At which shear strain between [001] and [010] does the effective electron mass of Te6Br2O11 (Cmcm) reach 0.960 mₑ, within 0.004 mₑ? Calculations with r2SCAN in VASP 6.6.1 answer this. The choice of setting is restricted to 0, +1.5, +3 and +4.5 %.

Starting at 0 % gives 0.919 mₑ. The first run used an extreme setting and gave a value that is too low, which leaves settings on one side only. The next is +3 %, giving 0.958 mₑ. The target 0.960 mₑ is met within the tolerance, which ends the search after two runs.